Target band gap for WO3 (ReO3 type): search over biaxial strain in the (110) plane

At which biaxial strain in the (110) plane does the band gap of WO3 (ReO3 type) reach 1.150 eV, within 0.004 eV? Calculations with G0W0@PBE in ABINIT 10.8.3 answer this. Geometries were relaxed with LDA in a preceding step. Each run must use one of the following settings: -0.8, 0, +0.8 and +1.6 %.

Run 1 at 0 %: 1.140 eV. The result lies below the target, and a single run gives no direction. The run at +0.8 % gives 1.092 eV. Wrong direction. Switching to the other side, the run at −0.8 % gives 1.150 eV. This meets the target 1.150 eV within the tolerance. The search ends here, after three runs.